**Which number of layers gives the wanted minimum direct gap for GaSe (P6_3/mmc)**

This search looks for the number of layers that gives GaSe (P6_3/mmc) a minimum direct gap of 1.432 eV. The tolerance is 0.050 eV. Each run uses PBE+D3 in SIESTA. All structures had first been relaxed with PBE+D3(BJ). The search is limited to 1, 2, 3 and 4 layers. Runs cannot be made at any other setting.

At 2 layers, the first calculation gives 1.698 eV. The value is above the target. One run does not show which way to go. So a second run is made at 1 layer, giving 2.324 eV. The value moved away from the target. So the search turns round, to 3 layers. The result is 1.441 eV. The target is met. The search ends here, after three runs.